Which of 10 crystals of space group Amm2 that contain phosphorus has a minimum direct gap of 1.5 eV, within 0.1 eV? I calculate the minimum direct gap with HSE06 in VASP, one candidate at a time. The crystal structures used here had been relaxed beforehand with r2SCAN.

The table below lists the mean atomic mass of each candidate, which is already known.

```
candidate    mean atomic mass (u)
AlGaIn2AsP3                 61.77
Li6SbPTe8                   75.95
Al3InP4                     39.96
B4AsP3                      26.39
Al4P3N                      26.86
In8As5P3                    86.63
Al2In2SbP3                  62.29
Al2In2BiP3                  73.19
Al8Sb6AsP                   65.77
Al2In2AsP3                  56.43
```

For crystals of space group Amm2 that contain phosphorus, earlier results link a higher mean atomic mass to a lower value of minimum direct gap in most cases. I pick candidates with this in mind.

1. For Al2In2SbP3, the first candidate, the minimum direct gap comes out as 1.3 eV.
2. Since this falls short, the next candidate should have a lower mean atomic mass. I choose AlGaIn2AsP3, at 61.77 u, and get 1.6 eV.

This is the crystal I was looking for, so the search ends here.